## Screening crystals that contain copper for a target formation energy

Here we search for a formation energy of 0.3015 eV/atom, within 0.0300 eV/atom, among 12 crystals that contain copper. Candidates are calculated one at a time with PET-MAD-S 1.6 in UPET.

The following table shows the volume per atom for all candidates, known from earlier calculations.

\begin{tabular}{lr}
\hline
candidate & volume per atom (Å³) \\
\hline
Mg2CuSn (F-43m) & 18.9 \\
CuPd2Sn (P2\_1/m) & 15.5 \\
ZrCuSiAs (P4/nmm) & 16.2 \\
Al4CuRh (I422) & 15.1 \\
CuHgPt2 (Heusler) & 15.8 \\
MgCuNCl (I-4m2) & 13.4 \\
CuRu (WC type) & 12.8 \\
Cu12SiGeSn2 (Fmm2) & 13.0 \\
Cu4BrCl3 (P3m1) & 20.0 \\
Al2CuAg (P3m1) & 15.1 \\
Cu4Br3Cl (Pm-3m) & 18.4 \\
NaY2CuS4 (Cmcm) & 21.7 \\
\hline
\end{tabular}

Earlier results tell us something useful here: among crystals that contain copper, the formation energy is mostly lower when the volume per atom is larger. The choice of candidates follows this trend.

Starting with Al2CuAg, we get a formation energy of 0.0031 eV/atom. The value is too low, so we choose MgCuNCl, which has a smaller volume per atom of 13.4 Å³. The calculation gives -0.3412 eV/atom. The result for MgCuNCl is further off, although the rule of thumb said otherwise. This shows that the volume per atom does not tell the whole story. We go on. We need a higher result, which points to a smaller volume per atom. CuRu, with 12.8 Å³, gives 0.2893 eV/atom. This is within the tolerance, so this crystal is the one we were looking for.